## Search of crystals that contain tantalum for a wanted formation energy

To find a crystal among 9 crystals that contain tantalum with a formation energy of −2.380 eV/atom (within 0.090 eV/atom), I calculated candidates one at a time using PBEsol in Quantum ESPRESSO 7.5. The table below lists the mean nearest-neighbour distance of each candidate, as known from earlier calculations.

```
candidate      structure  mean nearest-neighbour distance (Å)
Hf2Ta3V2C7           R3m                                 2.18
TaRuO4            P2_1/c                                 2.01
TaNbB2O8            Pmma                                 1.56
TaGaPt      half-Heusler                                 2.60
TaPbSe2            P-6m2                                 2.69
Ta2N            I4_1/amd                                 2.14
HfTaSi2             Immm                                 2.62
CsLiTa2O6           Pmm2                                 1.98
TaSi2             P6/mmm                                 2.55
```

The choice is guided by a trend seen in earlier results for crystals that contain tantalum: a larger mean nearest-neighbour distance mostly goes with a higher formation energy.

A first run on TaNbB2O8 yields −2.753 eV/atom. Since the result is below the target, I picked CsLiTa2O6, with a larger mean nearest-neighbour distance of 1.98 Å, and got −2.623 eV/atom. To bring the value up, TaRuO4 is next, as its mean nearest-neighbour distance is larger (2.01 Å). The result is −1.878 eV/atom. Unfortunately the search came up empty. What I have so far, combined with the rule used to pick candidates, says the wanted mean nearest-neighbour distance lies between 1.98 Å and 2.01 Å. None of the untried candidates falls in that range. Closest was CsLiTa2O6, at −2.623 eV/atom.